## Tuning the density of states near the Fermi level of FeCo (CsCl type) by thickness of a film with (110) faces

This search seeks the thickness of a film with (110) faces for which FeCo (CsCl type) has a density of states near the Fermi level of 0.645 states/eV per atom, with a tolerance of 0.006 states/eV per atom. Each run is a PBE calculation performed in VASP. The crystal structures used in these calculations had previously been relaxed with PBEsol. Calculations are available only at the following settings: 4, 5.9, 7.9 and 9.9 Å.

Starting at 5.9 Å, one obtains 0.754 states/eV per atom. The value is too high. Since one run alone does not indicate the direction, a further calculation is performed at 4 Å. It yields 0.762 states/eV per atom. The last step moved away from the target. The next run is therefore made on the other side, at 7.9 Å, and gives 0.668 states/eV per atom. The direction of the last step was correct, but its size was insufficient. At 9.9 Å, further along, the result is 0.644 states/eV per atom. This value satisfies the tolerance, and the search therefore ends.